The question is which of 13 crystals that contain nitrogen has an effective hole mass of 1.303 mₑ, to within 0.009 mₑ. To answer it, we calculate the effective hole mass candidate by candidate, using r2SCAN+rVV10 in the unnamed code.

The table below lists the minimum direct gap for each candidate, taken from earlier calculations.

```
candidate  structure  minimum direct gap (eV)
YAl2N3         P-3m1                     1.78
Ga3AlN4         P3m1                     2.80
Y6AlN7          C2/m                     1.15
AlInBN3         P3m1                     1.41
YSc2N3         P-3m1                     1.08
Ga5InN6         P3m1                     1.17
B6AsN5           R32                     2.07
Sc5AlN6        P-6m2                     1.85
Al3B4N7           Cm                     3.91
SiPbN2          P3m1                     1.65
Sc4GaN5         C2/m                     1.64
AlGa2BN4          Cm                     3.34
AlGa5N6           R3                     2.75
```

To choose well, we use what earlier results show for crystals that contain nitrogen, namely that a larger minimum direct gap mostly comes with a larger effective hole mass.

We start with Ga5InN6. Its effective hole mass comes out as 0.600 mₑ. Since the result is too low, the next candidate should have a larger minimum direct gap. We take Al3B4N7 (3.91 eV) and get 1.297 mₑ. We have found our crystal, so the search is finished.